Candidates: 14 crystals that contain phosphorus. Wanted: a density of 4.7 g/cm³, tolerance 0.2 g/cm³. The density is computed candidate by candidate with PBE in VASP 6.6.1. Already available for all candidates: the mean atomic mass.

| candidate | structure | mean atomic mass (u) |
|---|---|---|
| In3SbAsP | Imm2 | 95.35 |
| Cs4P3Br3 | Cm | 86.43 |
| Na3PSe4 | P-42_1c | 51.98 |
| AlGa3PN3 | P3m1 | 38.64 |
| Al3InAs3P | R3m | 56.44 |
| Al5AsP4 | R3m | 33.37 |
| CaHgP | P-62m | 90.55 |
| Au4SiPbP4 | Amm2 | 114.71 |
| K5Sr2P3 | Fmmm | 46.37 |
| ZrCoP | P-62m | 60.38 |
| Ga5Sb2AsP2 | P1 | 72.90 |
| InAgPCl | P3m1 | 72.28 |
| TaNb2P3 | Amm2 | 76.61 |
| AlGaAsP | Cm | 50.65 |

For crystals that contain phosphorus, earlier results link mean atomic mass and density. A higher mean atomic mass mostly means a higher density. The next candidate is chosen on that basis.

Starting candidate: TaNb2P3, with 8.0 g/cm³. Too high. So the next pick has a lower mean atomic mass. AlGa3PN3, with 38.64 u, gives 4.7 g/cm³. This is the crystal that was looked for. The search ends here.